There are 14 crystals that contain magnesium to choose from, and the one wanted has a band gap of 3.46 eV, to within 0.10 eV. Its band gap is found by calculations with TPSS in VASP, done for one candidate after another. Before these calculations, the crystal structures were relaxed with PBE, which is another method.

The table below lists the known mean atomic mass for each of the candidates.

```
candidate     structure  mean atomic mass (u)
CaMgTi4O8          Amm2                 27.42
Mg2AsBr            R-3m                 50.86
Mg2Ni      antifluorite                 35.77
MgTi2O4            Cmcm                 26.29
Mg2TiGeO6            R3                 26.51
MgGeN2           Pna2_1                 31.24
Mg3ZnO4            C2/m                 25.29
Mg2Ni            I4/mcm                 35.77
MgSiN2            I-42d                 20.10
MgO            wurtzite                 20.15
MgZn4O5             R3m                 36.58
Mg4ZrN4           P-43m                 27.16
MgCuO2             R-3m                 29.96
MgSnTeS          P4/mmm                 75.67
```

For crystals that contain magnesium, previous calculations suggest that a higher mean atomic mass usually goes together with a smaller value of the band gap. The search made use of this trend.

For the first candidate, MgSnTeS, the calculated band gap is 0.00 eV.

This is too low, so the next candidate has a lower mean atomic mass: MgZn4O5, with 36.58 u. It gives 0.95 eV.

The value is too low. The next choice is therefore MgSiN2, which has a lower mean atomic mass of 20.10 u, and its result is 3.45 eV.

The result is within the tolerance, which means this crystal is the answer, found after three runs.